## Finding a given density among crystals of three elements

The task is to find, among 9 crystals of three elements, one with a density of 5.23 g/cm³, within 0.30 g/cm³. Candidates are calculated one by one with PBE in SIESTA.

Already known for all candidates is the mean atomic mass, listed here:

| candidate | structure | mean atomic mass (u) |
|---|---|---|
| Na5LiS6 | Amm2 | 26 |
| CaMgSi | Pnma | 31 |
| Zn2PBr | R-3m | 60 |
| Li5LaSi4 | P4/m | 29 |
| Ge2SnO6 | C222 | 40 |
| CaZn2N2 | P-3m1 | 40 |
| TaPtSi2 | P4/mmm | 108 |
| PdRuMo2 | P4/mmm | 100 |
| Li3InB | Pm-3m | 29 |

Earlier work on crystals of three elements links mean atomic mass to density. A higher mean atomic mass mostly comes with a higher density. The choice of candidates follows this.

First comes Na5LiS6. The calculated density is 1.95 g/cm³.

Below target. We move to a higher mean atomic mass and calculate Zn2PBr, at 60 u. This gives 5.19 g/cm³.

After two runs, Zn2PBr reaches 5.19 g/cm³, which meets the target of 5.23 g/cm³.